The goal is to find the biaxial strain in the (0001) plane at which the band gap for Cd4Te3Se (P3m1) comes to 0.789 eV, within 0.005 eV. I ran r2SCAN calculations in GPAW at several settings. Keep in mind that runs are only possible at -2, -1, 0, +1 and +2 %, so the answer has to be one of those settings.

First run: 0 %, giving 0.814 eV. The value is above the target, but a single run doesn't show the direction. A second run at +1 % gives 0.833 eV. The linear estimate from the last two runs is about -1.3 %. I used the nearest available setting, -1 %, and got 0.787 eV. Good enough, as it's inside the tolerance, and the search ends there.